We searched for the strain along [010] under uniaxial stress that brought the density of Ga5SbAs4 (Cm) to 5.23 g/cm³, within 0.01 g/cm³, using PBEsol calculations performed with GPAW. The grid of settings comprised 0, +1.5, +3 and +4.5 % only.

At 0 %, the initial calculation yielded 5.31 g/cm³. Because stretching a crystal usually lowers its density, and the result up to that point was too high, +1.5 % was chosen next. It gave 5.27 g/cm³. According to a linear estimate based on the last two runs, the target lay at about +3.0 %. The next run was therefore made at +3 %, giving 5.23 g/cm³. The result met the target of 5.23 g/cm³ within the tolerance, so no further runs were made.